## Locating a desired value of density of states near the Fermi level among films with (110) faces

To find which of 13 films with (110) faces reaches a density of states near the Fermi level of 1.095 states/eV per atom to within 0.040 states/eV per atom, candidates were calculated in turn using PBE as implemented in CP2K.

The mean nearest-neighbour distance of each candidate is known from earlier calculations and is listed in the following table.

| candidate | crystal structure | film | mean nearest-neighbour distance (Å) |
|---|---|---|---|
| AlRu(110) | CsCl type | 10.5 Å | 2.592 |
| TiRh2W(110) | P4/mmm | 9.8 Å | 2.631 |
| VN(110) | zinc blende | 10.8 Å | 1.869 |
| ZrN(110) | rock salt | 8.1 Å | 2.198 |
| Zr2InTlC2N2(110) | – | 9 Å, Tl at the surface | 2.200 |
| HfNbCN(110) | P4/mmm | 9.0 Å | 2.162 |
| TiTaRu2(110) | P4/mmm | 4.4 Å | 2.564 |
| Pd(110) | fcc | 7.0 Å | 2.724 |
| ScAg(110) | CsCl type | 9.6 Å | 2.887 |
| W(110) | bcc | 6.7 Å | 2.693 |
| TiRu2W(110) | P4/mmm | 8.4 Å | 2.610 |
| Ta(110) | bcc | 11.6 Å | 2.801 |
| LuAlNiRe(110) | F-43m | 6.7 Å | 2.631 |

For films with (110) faces, earlier calculations indicate that the density of states near the Fermi level is mostly higher where the mean nearest-neighbour distance is larger. The search made use of this.

A calculation for Ta(110), the first candidate, yields 1.348 states/eV per atom.

As the value is above the target, TiRh2W(110) is chosen next for its smaller mean nearest-neighbour distance of 2.631 Å, and it gives 1.111 states/eV per atom.

This crystal is therefore the one that was sought, and the search ended there.